Setting biaxial strain in the (100) plane to reach a chosen volume per atom in SiGeO4 (P-42_1m)

For SiGeO4 (P-42_1m), the question is which biaxial strain in the (100) plane yields a volume per atom of 8.50 Å³, within 0.02 Å³. The answer is sought through PBEsol calculations performed with GPAW. The runs were restricted to -2.4, -1.2, 0, +1.2 and +2.4 %, and no other settings can be evaluated.

Starting at −1.2 %, the value obtained is 8.60 Å³.

At this stage the result is too high. It is known that stretching a crystal usually gives it more volume. The search therefore moves to −2.4 %, where the value is 8.50 Å³.

At −2.4 %, the result of 8.50 Å³ lies within the tolerance, and the search ends after two runs.